## Finding the biaxial strain in the (11-20) plane that gives InAlN2 (P3m1) a chosen band gap

For InAlN2 (P3m1), the band gap should reach 1.946 eV, within 0.030 eV. The task is to find the biaxial strain in the (11-20) plane at which this happens. Each run is a GLLB-SC calculation in GPAW. A relaxation with PBEsol was done first. The calculations here use the resulting structures. We were limited to runs at -2, -1, 0, +1 and +2 %.

The first run, at 0 %, gives 2.047 eV.

The first result is too high. It is not yet clear which way to go. To find out, a run at +1 % follows. It gives 1.874 eV. The settings 0 % and +1 % are neighbours. The target of 1.946 eV lies between their results. Neither result is within the tolerance. The closest one is +1 %, with 1.874 eV. A straight line between the two results reaches the target at about +0.6 %.